The aim was to find the biaxial strain in the (001) plane at which the density of TaNbO5 (P2_1/m) reached 5.72 g/cm³, within 0.02 g/cm³. Each run was a PBE calculation in VASP. No runs were possible at settings other than -1.5, 0, +1.5 and +3 %.

The first run, at +1.5 %, gave 5.83 g/cm³. The last value was too high. The next setting, +3 %, was taken from the side indicated by the fact that stretching a crystal usually lowers its density, and the run gave 5.71 g/cm³. This met the target within the tolerance. In all, two runs were made.